## Search for a chosen band gap among crystals that contain tin

Which of 16 crystals that contain tin has a band gap of 0.90 eV, within 0.09 eV? The band gap is calculated for one candidate at a time, with vdW-DF in SIESTA. Before the calculations, all structures were relaxed with PBE. The table below gives the known mean atomic mass of every candidate.

| candidate | mean atomic mass (u) |
|---|---|
| Ag2Sn3 (P-3m1) | 114.37 |
| KLaSn2O6 (P4/mmm) | 51.14 |
| LaSn3 (Cu3Au type) | 123.76 |
| LaSn2Pb (P4/mmm) | 145.88 |
| BaNiSnTe4 (I-4) | 117.88 |
| Si2Ge7Sn (R3m) | 68.33 |
| HfSiGeSnO8 (Cm) | 43.83 |
| Ge2SnTe2Se (P3m1) | 99.69 |
| Sr2HfSnO6 (I4/m) | 56.84 |
| MgCdSn2O6 (R3) | 47.01 |
| RbKLa2Sn4O12 (I4/mmm) | 53.46 |
| Sn2SeS (Pmn2_1) | 87.11 |
| ZrSn2Pb3O9 (Pmm2) | 72.95 |
| LaSnPb2 (P4/mmm) | 168.00 |
| SnPb4SeS4 (I4mm) | 115.47 |
| Sr2ZrSnO6 (Amm2) | 48.12 |

Earlier results for crystals that contain tin show that those with a higher mean atomic mass mostly have a smaller band gap. This trend guided the choice of candidates.

First, Ge2SnTe2Se is tried. It gives a band gap of 0.68 eV.

The value is too low. The search moves to a lower mean atomic mass. Sn2SeS, with 87.11 u, gives 0.87 eV.

This is the crystal that was looked for. No further crystals were checked.